Which of these 9 crystals that contain oxygen has a minimum direct gap of 4.28 eV, to within 0.20 eV? We find out by calculating candidates one after another with HSE06+D3(BJ) in the unnamed plane-wave code. Before these calculations, the structures were relaxed with a different method, PBEsol. Each candidate's mean atomic mass is known beforehand and is listed here.

| candidate | mean atomic mass (u) |
|---|---|
| Al2O3 (R3m) | 20.39 |
| Sr2MgB2O6 (C2/m) | 28.83 |
| HfSnO4 (P-42_1m) | 60.20 |
| AgAu3O2 (R-3m) | 121.80 |
| Al2O3 (R-3) | 20.39 |
| SrTaNO2 (Pmc2_1) | 62.91 |
| LiNbO3 (R-3c) | 29.57 |
| ZrHfO4 (P-42_1m) | 55.62 |
| BaCaTi2O6 (P4/mmm) | 36.91 |

Earlier results for crystals that contain oxygen show that a higher mean atomic mass mostly goes with a smaller minimum direct gap. We use that to guide the choice.

For the first candidate, Al2O3 (R-3), the minimum direct gap is 7.79 eV. That is too high, so we move to a crystal with a higher mean atomic mass: HfSnO4, at 60.20 u. It gives 4.38 eV. This crystal fits the requirement, which wraps up the search after two runs.